## Finding the biaxial strain in the (010) plane at which NaMnO2 (P2/c) reaches a target volume per atom

For NaMnO2 (P2/c), the aim is to find the biaxial strain in the (010) plane at which the volume per atom comes to 10.820 Å³, within 0.020 Å³, using SevenNet-l3i5+D3(BJ) calculations in SevenNet. Only the settings -2.4, -1.6, -0.8 and 0 % were available for the runs.

With 0 % as the first setting, the result is 11.049 Å³. It is known that stretching a crystal usually gives it more volume. With the present value too high, the next run therefore uses −0.8 %, which yields 10.926 Å³.

From a straight line through the last two points, about −1.49 % should reach the target. Running at the nearest setting, −1.6 %, gives 10.806 Å³. This is within the tolerance, so the search ends here.

In the table below, the runs described above appear in the order in which they were carried out.

```
strain (%)  volume per atom (Å³)
0                         11.049
−0.8                      10.926
−1.6                      10.806
```